To find the pressure at which CdHgAsCl (P3m1) has a mean nearest-neighbour distance of 2.6132 Å (within 0.0010 Å), I ran a series of PBE calculations with GPAW 26.7.0. We can run the calculation at 0, 0.5, 1 and 1.5 GPa and at no other setting.

The first run, at 0 GPa, gives 2.6401 Å. The value so far is too high, and since pressure usually brings the atoms closer together, the next setting to try is 0.5 GPa, which gives 2.6299 Å. Drawing a straight line through the two most recent points puts the target near 1.32 GPa, so the next run is at 1.5 GPa, the closest setting available, and it yields 2.6125 Å. That is within the tolerance of the target, so the search stops here.